At what strain along [1-100] under uniaxial stress does the minimum direct gap of AlN (wurtzite) reach 3.87 eV, to within 0.02 eV? Calculations with PBEsol in VASP answer the question. The calculations can only be run at a fixed set of settings, however: -3, -1.5, 0, +1.5 and +3 %.

A first calculation at 0 % comes out at 4.11 eV. This is above the target, but one run alone cannot say in which direction to move. A second run at +1.5 % gives 4.00 eV. A linear estimate from the last two runs points to roughly +3.3 %, so the next run is at +3 %, the nearest available, giving 3.87 eV. The result is within the tolerance, so the search finishes after three runs.